At which thickness of a hydrogen-capped film with (010) faces does the minimum direct gap of Ge2SnC3 (Imm2) reach 2.56 eV, within 0.05 eV? I answer this question with PBEsol calculations in the unnamed plane-wave code. I can only run the calculation at the following settings: 5, 10, 15 and 20 Å.

My first run is at 10 Å. The result is 1.84 eV. That is too low, and a single run does not tell me which way to go, so I make a second run at 15 Å. It gives 1.61 eV. The direction was wrong. On the other side, at 5 Å, the value is 2.55 eV. With this I have reached 2.56 eV within the tolerance, after three runs in all.

I collect every run described above in the following table, in the order in which they were made.

```
thickness (Å)	minimum direct gap (eV)
10	1.84
15	1.61
5	2.55
```